Finding the strain along [100] under uniaxial stress that gives SrHfO3 (Cmcm) the wanted transverse strain

We want to know at what strain along [100] under uniaxial stress the transverse strain of SrHfO3 (Cmcm) comes to -0.183 %, give or take 0.020 %. To find out, we run PBE in VASP 6.6.1. Runs can only be done at the following settings: -1, -0.5, +0.5 and +1 %.

We start at +0.5 % and get -0.091 %. It helps to remember that a crystal that is stretched in one direction usually shrinks across it. Our value is too high, so +1 % is the next setting on the right side, and it gives -0.182 %. That is close enough to -0.183 %, and the search ends after two runs.